### Finding the share of Se replaced by S that gives Se (P3_221) the wanted lattice parameter c

We look for the share of Se replaced by S that gives Se (P3_221) a lattice parameter c of 4.9156 Å, within 0.0300 Å. Each run is a PBE+D3(BJ) calculation in VASP. You can run the calculation at 0, 33.3, 44.4, 77.8 and 100 %, but at no other setting.

First we calculate at 100 %. This gives 4.4110 Å.

Our first run took an end setting. The value came out too low. So we can only move in one direction. We try 44.4 % and get 4.8193 Å.

A straight line through the last two points crosses the target near 31 %. The closest setting we can run is 33.3 %. It gives 4.9008 Å.

We are close enough to 4.9156 Å now, so we stop. In total we made three runs.